The goal is a mean nearest-neighbour distance of 2.432 Å for Al4As3P (I-42m), within 0.006 Å. We vary the share of As replaced by Sb and calculate with MACE-MPA-0 in MACE 0.3.16. Calculations are available only at 0, 33.3, 66.7 and 100 %.

A first run at 100 % yields 2.507 Å.

The search began at an end of the available settings. That result exceeds the target. The next candidate is 66.7 %, on the only side left. It yields 2.472 Å.

A straight line through the last two points meets the target near 29 %. We take 33.3 %, the nearest setting, which gives 2.448 Å.

A straight line through the last two runs reaches the target at about 11 %. The nearest available setting is 0 %. It gives 2.420 Å.

Results for 0 % and 33.3 % enclose the target of 2.432 Å. These settings are neighbours, and both miss the tolerance. The best result is 2.420 Å, for 0 %. Interpolating linearly gives an estimate of about 14 %.